I looked for a crystal among 10 crystals of space group R3m with a shear modulus of 15 GPa, give or take 1 GPa. Each candidate was calculated in turn with PET-OMAD-S in UPET.

The mean nearest-neighbour distance of each candidate is already known from earlier calculations, and I list it in the table below.

```
candidate    mean nearest-neighbour distance (Å)
AlIn4N5                                     2.07
Ga5AsP2N2                                   2.13
MgZn4S5                                     2.33
HfSiC2                                      1.97
AlBSb2                                      2.38
Si5Ge2Sn3                                   2.46
Mg2ZnCd4Se7                                 2.57
ZnSnAsP                                     2.45
Ga4In3Sb7                                   2.69
GePb2C2                                     2.20
```

In earlier results for crystals of space group R3m, the shear modulus is mostly lower when the mean nearest-neighbour distance is larger. This trend guides the choice. The first candidate is GePb2C2, and its shear modulus comes out as 24 GPa. Too high. I moved to MgZn4S5, whose mean nearest-neighbour distance is larger at 2.33 Å, and got 28 GPa. The result for MgZn4S5 moved away from the target, against the rule of thumb, so mean nearest-neighbour distance is not all that counts. I continued the search. To bring the value down I chose Mg2ZnCd4Se7, with a larger mean nearest-neighbour distance (2.57 Å). It gives 15 GPa. This crystal is the match, and the search is finished after three runs.